## Searching among crystals of four elements for a given maximum zone-centre phonon frequency without LO shift

This search runs through 10 crystals of four elements to find a maximum zone-centre phonon frequency without LO shift of 823.58 cm⁻¹, allowing 20.00 cm⁻¹. Calculations with PBEsol in the unnamed plane-wave code are done for one crystal at a time.

Values of the mean nearest-neighbour distance from earlier calculations are given below for all candidates.

| candidate | structure | mean nearest-neighbour distance (Å) |
|---|---|---|
| AlGaCu2Se4 | I-4 | 2.39 |
| SrCaTi2O6 | I-42m | 2.06 |
| NaGaSnS4 | I-4 | 2.37 |
| ZnPbSeS | P4/mmm | 2.75 |
| MnCoIrGe | F-43m | 2.55 |
| Zn2GaPN4 | I-4 | 1.79 |
| Zn2CdSeS2 | Cmc2_1 | 2.38 |
| Ba2ScBiO6 | R-3 | 2.23 |
| Zn5HgSe2S4 | P3m1 | 2.35 |
| Ba2LaTaO6 | Fm-3m | 2.24 |

For crystals of four elements, earlier results indicate that the maximum zone-centre phonon frequency without LO shift is mostly lower where the mean nearest-neighbour distance is larger. This serves as a guide.

MnCoIrGe is calculated first and gives a maximum zone-centre phonon frequency without LO shift of 251.36 cm⁻¹.

This is too low, so a crystal with a smaller mean nearest-neighbour distance is next: SrCaTi2O6, with 2.06 Å. It gives 816.63 cm⁻¹.

The search is complete. This crystal is the one that was looked for.